**Which of the crystals that contain indium has the wanted effective electron mass**

Which of 10 crystals that contain indium has an effective electron mass of 0.08 mₑ, within 0.02 mₑ? The effective electron mass is calculated for one candidate at a time, with PBE in VASP 6.6.1. The band gap of every candidate is known from earlier calculations. Here they are.

\begin{tabular}{lr}
\hline
candidate & band gap (eV) \\
\hline
Lu2ScInN4 (R3m) & 0.936 \\
YAl4Ga2InO12 (R3) & 2.808 \\
AlGaIn6S8 (Amm2) & 0.977 \\
ScAl2InN4 (I-4) & 2.445 \\
LiInS2 (R3m) & 0.685 \\
Al2GaIn2As4P (Cm) & 0.518 \\
Sc2GaInO6 (P-3m1) & 1.989 \\
Al2In3As3P2 (R3m) & 0.345 \\
CaIn2Si2O8 (P-3c1) & 2.728 \\
ScTa2InO8 (P2) & 3.497 \\
\hline
\end{tabular}

We can use a trend here. Earlier results for crystals that contain indium show that the effective electron mass is mostly larger where the band gap is larger. This points to the next candidate. Candidate one is ScTa2InO8. Its calculated effective electron mass is 1.35 mₑ. Too high. We move to a smaller band gap and pick Al2GaIn2As4P (0.518 eV). The result is 0.05 mₑ. Draw a straight line through the last two results. It reaches the target near a band gap of 0.587 eV. The closest remaining candidate is LiInS2 (0.685 eV), which gives 0.19 mₑ. Summary of the search: three runs in total, and no crystal found. Judging by the results and the guiding rule, the wanted band gap lies between 0.518 eV and 0.685 eV. No untried candidate has a value in this interval. Nearest was Al2GaIn2As4P, with 0.05 mₑ.